Target: density of TiAlW (P-6m2) equal to 9.230 g/cm³ (tolerance 0.020 g/cm³). Varied: pressure. Method: PBE, CP2K. No runs are provided outside the set 0, 2.5, 5 and 7.5 GPa.

Starting value: 8.954 g/cm³ at 0 GPa.

The current value is too low. Since pressure raises the density, the next setting is 2.5 GPa, which gives 9.092 g/cm³.

Fitting a straight line to the last two results puts the target near 5.0 GPa. The run at 5 GPa, the closest available setting, gives 9.223 g/cm³.

This value meets the target within the tolerance, and the search is finished after three runs.